Finding the pressure that gives Pd6Si2Ge (P-6) a chosen lattice parameter a

Calculations with PBEsol in VASP 6.6.1 seek the pressure at which the lattice parameter a of Pd6Si2Ge (P-6) equals 6.5265 Å, within 0.0030 Å. The possible settings are 0, 3, 6 and 9 GPa. Values between them were not calculated.

At 0 GPa, the first result is 6.5525 Å. The last result was too high. In general, pressure usually shortens the lattice parameters. This led to 6 GPa as the next setting, with a result of 6.5057 Å.

By a linear estimate, the target lies at about 3.3 GPa. The run is made at 3 GPa, the nearest possible setting. It yields 6.5276 Å. The value is within the tolerance of the target, so the search stopped.

Each run described above is listed below. The rows follow the order of the runs.

```json
[
  {"pressure (GPa)": 0, "a (Å)": 6.5525},
  {"pressure (GPa)": 6, "a (Å)": 6.5057},
  {"pressure (GPa)": 3, "a (Å)": 6.5276}
]
```